This search finds the thickness of a film with (110) faces for which WSiGe (I4mm) reaches a surface energy of 1.907 J/m², with a tolerance of 0.004 J/m². Runs use PBE in GPAW. The available settings are limited to 4.6, 7, 9.3 and 11.6 Å. No other values can be run.

Run 1 is at 9.3 Å: 1.924 J/m². Above target, direction unknown. Next run at 4.6 Å: 1.868 J/m². Next is 7 Å, between 4.6 Å and 9.3 Å, which bracket the target. It gives 1.908 J/m². With this result inside the tolerance, the search ends. It took three runs.